The density of Ge3Sn3N8 (Pm) depends on the strain along [001] under uniaxial stress. The setting at which it reaches 5.507 g/cm³, within 0.004 g/cm³, is located here by calculations with PET-OMat-S in UPET 0.3.1. The available settings are restricted to -2, -1, 0, +1 and +2 %, and no intermediate values can be computed.

At +1 %, the starting point, the result is 5.460 g/cm³. At this stage the result is too low. It is known that stretching a crystal usually lowers its density, and the search therefore moves to 0 %, where the value is 5.476 g/cm³.

Drawing a straight line through the two most recent results, one expects the target at roughly -1.9 %. At -2 %, the nearest setting to this, the value is 5.532 g/cm³. On a linear estimate from the preceding two runs, the target should be met near -1.1 %. The next run is at -1 %, the nearest setting available, and gives 5.505 g/cm³. This result agrees with the target of 5.507 g/cm³ within the tolerance, and the search ends after four runs.